This search addresses the biaxial strain in the (001) plane at which Sc2Si2O7 (C2/m) attains a mean nearest-neighbour distance of 1.698 Å (tolerance 0.001 Å), using LAMMPS at the rigid-ion Morse level. No settings other than -2, -1, 0, +1 and +2 % were available for the calculations.

The search is started at 0 %, where 1.695 Å is obtained. +2 % was tried next, because the value so far was too low and stretching a crystal usually moves its atoms apart. It gave 1.700 Å. A linear estimate from the last two runs places the target near +1.2 %, so the closest available setting, +1 %, is used next and yields 1.698 Å. The result falls within the tolerance, and the search was terminated at this point.